For SnTe (rock salt), the biaxial strain in the plane normal to [001] giving a pressure of 2.03 GPa, within 0.20 GPa, was sought. The runs used PBEsol in the unnamed plane-wave code. Runs were available for -3, -2.5, -2, -1, +1.5, +2.5 and +3 %, and only for these.

The search began at -1 %, which gave 0.98 GPa. It is known that stretching a crystal lowers the pressure in it. With the value too low, -2 % was chosen next and gave 2.10 GPa. The search ended here, since the result was within the tolerance.